# Finding the biaxial strain in the (0001) plane that gives ZnCdTe2 (P3m1) a chosen mean nearest-neighbour distance

The question is which biaxial strain in the (0001) plane brings the mean nearest-neighbour distance of ZnCdTe2 (P3m1) to 2.705 Å, within 0.001 Å. Calculations with PET-MAD-S 1.6 in UPET answer it. The available settings are -1, -0.5, 0, +0.5 and +1 %. No others can be run.

The search starts at 0 %. The result is 2.697 Å. So far the result is too low. Since stretching a crystal usually moves its atoms apart, the next setting is +1 %. It gave 2.705 Å. This is close enough to 2.705 Å. The search is complete.